The task is to find the shear strain between [001] and [110] at which Li2O (antifluorite) has a band gap of 6.600 eV, to within 0.004 eV. The calculations use HSE06 in the unnamed plane-wave code. The crystal structures were relaxed beforehand with a different method, r2SCAN. Our choice is restricted to 0, +2.25, +4.5 and +6.75 %, because these are the only settings at which a run can be done.

The first run, at 0 %, gives 6.654 eV. With the first run at one end of the range giving too high a value, the search can only continue toward the other end. The next step is +2.25 %, which yields 6.629 eV.

A straight line through the last two runs reaches the target at about +4.9 %. The nearest setting available is +4.5 %, and it gives 6.602 eV. This is close enough to 6.600 eV, so the search is complete after three runs.